Setting the mean nearest-neighbour distance of In4Se3S (P3m1) by biaxial strain in the (0001) plane

Target: a mean nearest-neighbour distance of 2.6055 Å for In4Se3S (P3m1), within 0.0020 Å. Setting: biaxial strain in the (0001) plane. Method: PBE+D3(BJ) in GPAW. For this, the options are -2, -1, 0, +1 and +2 %, with nothing outside that list.

First up is 0 %, giving 2.6239 Å. The value so far is too high. Since stretching a crystal usually moves its atoms apart, the next run uses −1 %, which gives 2.6149 Å. A linear estimate from the last two runs points to about −2.0 %. The closest setting we can use is −2 %, and it gives 2.6063 Å. Close enough to 2.6055 Å, so no further runs are needed.